**Screening films with (100) faces for one particular ionisation energy**

Here are 16 films with (100) faces. We want one whose ionisation energy comes to 5.0 eV, within 0.1 eV. Candidates are calculated one after another with PBE in GPAW 26.7.0. The atomic positions and cells come from an earlier relaxation with PBEsol.

Earlier calculations already give the band gap of each candidate. The table below lists them.

| candidate | crystal structure | film | band gap (eV) |
|---|---|---|---|
| Al2GaAsP2(100) | Imm2 | 11.7 Å | 1.13 |
| Si3Ge2C(100) | I-4m2 | 3.6 Å | 0.18 |
| SiGeSn2O8(100) | Cmm2 | 9.6 Å | 0.96 |
| VSbO4(100) | I-4m2 | 3.9 Å | 2.44 |
| Al2GaAs2P(100) | Imm2 | 5.9 Å | 0.27 |
| CdSO4(100) | Pmn2_1 | 6.5 Å | 3.00 |
| Hf3Sn2O10(100) | – | 9 Å, Sn at the surface | 0.56 |
| SnPb3Te2Se2(100) | C2/m | 21.6 Å | 0.22 |
| AlGa2In3P6(100) | C2 | 18.0 Å | 1.28 |
| Mg2HgTe2Se(100) | Imm2 | 9.0 Å | 1.56 |
| Ga3As2P(100) | Imm2 | 5.9 Å | 0.28 |
| GaInTeS(100) | Pmn2_1 | 8.2 Å | 0.50 |
| HfO2(100) | – | 9 Å, Hf at the surface | 3.24 |
| Hf3Se2O4(100) | – | 8 Å, Se at the surface | 0.87 |
| ZrSe2(100) | Pca2_1 | 13.3 Å | 0.81 |
| Ta2O5(100) | Pmmn | 3.8 Å | 2.79 |

Past calculations on films with (100) faces point to a trend. A larger band gap mostly comes with a higher ionisation energy. This guides the choice of candidates.

The search opens with Hf3Se2O4(100). Its ionisation energy is 5.7 eV.

This is above the target. A candidate with a smaller band gap should help, and Si3Ge2C(100) has one, at 0.18 eV. Its result is 4.3 eV.

Following a straight line through the last two points leads to a band gap of about 0.52 eV. Among the remaining crystals, GaInTeS(100) is closest, at 0.50 eV. It yields 5.4 eV.

Drawing a straight line through the last two results suggests a band gap of about 0.38 eV. Next is Ga3As2P(100), which comes nearest with 0.28 eV. It returns 5.0 eV.

That makes this crystal the answer. It took four runs to find it.